I looked for a crystal with a maximum atomic spin moment of 0.795 μB, within 0.090 μB, among 13 single layers that contain oxygen, working through them one at a time with PBE+D3(BJ) in GPAW.

The following table gives the density of states near the Fermi level of all the candidates, as found in earlier calculations.

| candidate | DOS within 0.2 eV of the Fermi level (states/eV per atom) |
|---|---|
| Mn3CrO8 | 0.3 |
| CrNiO4 | 0.4 |
| CoO2 | 0.7 |
| Ca2FeClO3 | 0.4 |
| MnCo2O6 | 0.7 |
| V2CO2 | 0.8 |
| FeCoO4 | 0.6 |
| NaTiWO4 | 0.5 |
| CrCo3O8 | 0.7 |
| VClO | 0.8 |
| Mn2FeO6 | 0.5 |
| VMn3O8 | 0.3 |
| CoSO | 0.7 |

In earlier results for single layers that contain oxygen, the ones with a higher density of states near the Fermi level mostly have a smaller maximum atomic spin moment, so I picked candidates with that in mind.

I started with Mn3CrO8, whose maximum atomic spin moment came out at 2.816 μB. This was too high, which called for a higher density of states near the Fermi level. I chose CoO2 at 0.7 states/eV per atom, and the result was 0.760 μB. That matches 0.795 μB, so this crystal is the one the search was after.